Calculations with PET-OMAD-S in UPET are used to identify which of 9 single layers reaches an in-plane Young's modulus of 60 N/m, within 4 N/m. The candidates are treated one at a time.

Each candidate's mean nearest-neighbour distance is known from earlier work of this kind and is shown in the following table.

| candidate | mean nearest-neighbour distance (Å) |
|---|---|
| PbBr2 | 3.028 |
| BP | 1.847 |
| Sc2Ge2S5 | 2.573 |
| MoSe2 | 2.514 |
| CdBr2 | 2.772 |
| NbS2 | 2.464 |
| GaInTeSe | 2.621 |
| Hf3SeS5 | 2.537 |
| WMoTe4 | 2.715 |

Among single layers, previous calculations indicate that a larger mean nearest-neighbour distance usually goes with a lower in-plane Young's modulus. This trend informs which candidate to examine next. The first candidate is WMoTe4, whose in-plane Young's modulus comes out as 88 N/m. Since the value is too high, the next candidate should have a larger mean nearest-neighbour distance. PbBr2, with 3.028 Å, gives 13 N/m. A linear estimate from the last two results gives a mean nearest-neighbour distance of about 2.832 Å. CdBr2 is nearest among those left. Its mean nearest-neighbour distance is 2.772 Å, and it gives 24 N/m. The results gathered so far, read alongside the guiding rule, place the mean nearest-neighbour distance of the sought crystal somewhere between 2.715 Å and 2.772 Å. No untested candidate sits within those bounds, and so the search ends here. The closest value came from WMoTe4, with 88 N/m.